## Finding the pressure at which Cu5W (P6_322) reaches a target density

For Cu5W (P6_322), the pressure is sought at which the density comes to 11.11 g/cm³, with a tolerance of 0.04 g/cm³. Each run is a PBE calculation in VASP 6.6.1. Calculations are available only at 0, 3, 6, 9 and 12 GPa.

The first run, at 0 GPa, gives 10.85 g/cm³.

It is known that pressure raises the density. Given a result that is too low, the search continued with 6 GPa, which gave 11.22 g/cm³.

A straight line through the previous two results crosses the target at about 4.2 GPa. Taking the nearest available setting, 3 GPa, yields 11.04 g/cm³.

No available setting meets the tolerance. The results for 3 GPa and 6 GPa, which are neighbours, bracket the target of 11.11 g/cm³ without reaching it. Of the two, 3 GPa comes closest at 11.04 g/cm³. Linear interpolation places the target at about 4.2 GPa.